Finding the share of Al replaced by Ga that gives Al3InO6 (R3) the wanted lattice parameter a

At which share of Al replaced by Ga does the lattice parameter a of Al3InO6 (R3) reach 5.01 Å, within 0.01 Å? We answer this with calculations using r2SCAN in the unnamed code. We can only run the calculations at the following settings: 0, 33.3, 66.7 and 100 %. Values in between are not available.

At 100 %, the first calculation gives 5.12 Å. Here is what we know so far: the first run used the end of the range, and its value is too high. The remaining settings all lie on one side of it. Trying 66.7 % next, we get 5.06 Å.

Following a straight line through the last two runs, the target should be at about 39 %. So we try 33.3 %, the nearest available setting, and get 5.01 Å. This falls within the tolerance, so the search is finished.